**Identification of a crystal of prescribed minimum direct gap among crystals that contain boron**

Among 16 crystals that contain boron, a crystal with a minimum direct gap of 1.502 eV (tolerance 0.200 eV) is sought. Candidates are calculated one after the other with G0W0@PBE using VASP. Structural relaxation was carried out in advance with PBE.

The mean atomic mass of each candidate is already known and is listed below.

| candidate | mean atomic mass (u) |
|---|---|
| ScBN2 (P3m1) | 20.9 |
| AlBAs2 (P-4m2) | 46.9 |
| Al3BP4 (P-43m) | 27.0 |
| GaBP2 (R3m) | 35.6 |
| ScB5N6 (P3m1) | 15.3 |
| AlGaBAs3 (P3m1) | 55.4 |
| GaIn2BN4 (Pm) | 45.8 |
| B2PN (R3m) | 16.7 |
| Ga2InBN4 (Pm) | 40.1 |
| Al2BN3 (Immm) | 17.8 |
| Al2In3BN6 (P31m) | 41.1 |
| Ga2BAs3 (Imm2) | 62.5 |
| BSb (zinc blende) | 66.3 |
| AlBN2 (R3m) | 16.5 |
| Al3BN4 (P3m1) | 18.5 |
| Al2BN3 (P3m1) | 17.8 |

Earlier results for crystals that contain boron show that a higher mean atomic mass mostly goes with a smaller minimum direct gap. This is used to guide the choice of candidates.

For GaIn2BN4, the first candidate, a minimum direct gap of 1.002 eV is calculated. As the value lies below the target, Ga2InBN4 is selected, having a lower mean atomic mass of 40.1 u. It gives 2.214 eV. By a straight line through the last two points, the target lies near a mean atomic mass of 43.4 u. Al2In3BN6, with 41.1 u, comes closest and gives 1.432 eV. The search is ended here, since this crystal is the one sought. It was found after three runs.